# Search for the pressure that gives Ba3ZrSn2O9 (P4/mmm) the wanted lattice parameter a

Using UPET with PET-OMat-S, a series of runs for Ba3ZrSn2O9 (P4/mmm) was made to locate the pressure that gives a lattice parameter a of 4.158 Å to within 0.004 Å. Runs are restricted to 0, 2, 4, 6 and 8 GPa.

The search begins at 0 GPa, where the result is 4.213 Å.

So far the result is too high, and pressure usually shortens the lattice parameters. The search therefore moves to 4 GPa, where the value is 4.175 Å.

Next, 6 GPa is chosen as the available setting nearest to 5.8 GPa, where a straight line through the last two results meets the target. It gives 4.158 Å.

The search stops at 6 GPa, which gives 4.158 Å and so meets the target.